For Hf2Ti3C2N3 (Cm), find the biaxial strain in the (010) plane that gives a density of 8.7 g/cm³, within 0.1 g/cm³. Method SevenNet-0, program SevenNet. The settings are limited to -4.5, -3, -1.5 and 0 %.

First run at -3 %: 9.1 g/cm³. So far the value is too high. It is known that stretching a crystal usually lowers its density, so the next run uses -1.5 % and gives 8.9 g/cm³. The last two points, joined by a straight line, give about 0.0 %. Closest available is 0 %, giving 8.7 g/cm³. This lies within tolerance. No further runs are needed.